### A chosen formation energy sought among crystals of space group I4/m that contain oxygen

Among 12 crystals of space group I4/m that contain oxygen, one with a formation energy of -1.7420 eV/atom within 0.0500 eV/atom is sought. PBE calculations in Quantum ESPRESSO, one candidate at a time. Mean atomic mass, already known, for each candidate:

```
candidate  mean atomic mass (u)
Ca2ScVO6                  27.20
Sr2TiRuO6                 42.02
Sr2TiNbO6                 41.20
Sr2TiMoO6                 41.51
Ba2SnPbO6                 69.66
Sr2RuPbO6                 57.95
ZrRuPb2O6                 70.27
NbRuPb2O6                 70.44
MgMoPb2O6                 63.06
Sr2CoReO6                 51.64
Sr2MgMoO6                 39.15
Sr2ZrRuO6                 46.35
```

In earlier results for crystals of space group I4/m that contain oxygen, mean atomic masses and formation energies mostly rise together: a higher mean atomic mass usually means a higher formation energy. This guides the choice.

1. Sr2TiNbO6 first. Its formation energy comes out as -3.0170 eV/atom.
2. Since the result falls short, the next pick has a higher mean atomic mass: NbRuPb2O6 at 70.44 u, yielding -1.5701 eV/atom.
3. A straight line through the last two results gives a mean atomic mass of about 66.97 u. The nearest candidate left, Ba2SnPbO6 with 69.66 u, gives -1.8690 eV/atom.
4. Below the target, so a higher mean atomic mass is tried next. ZrRuPb2O6, at 70.27 u, gives -1.7172 eV/atom.

This crystal is the one looked for, and the search ends here.